Locating the thickness of a film with (010) faces at which Si3Ge3SnC (Cm) reaches a set surface energy

Using GPAW 26.7.0 with PBEsol, we vary the thickness of a film with (010) faces for Si3Ge3SnC (Cm) until its surface energy comes to 1.153 J/m², within 0.002 J/m². Calculations can be done at 3.8, 5.8, 7.7 and 9.6 Å only, which sets the resolution of the answer.

We start at 9.6 Å and obtain 1.156 J/m². Run one was made at the edge of the available settings. Its value was too high, which leaves settings on one side only. Setting 7.7 Å comes next and gives 1.152 J/m². That meets the target of 1.153 J/m² within the tolerance. The search ends after two runs.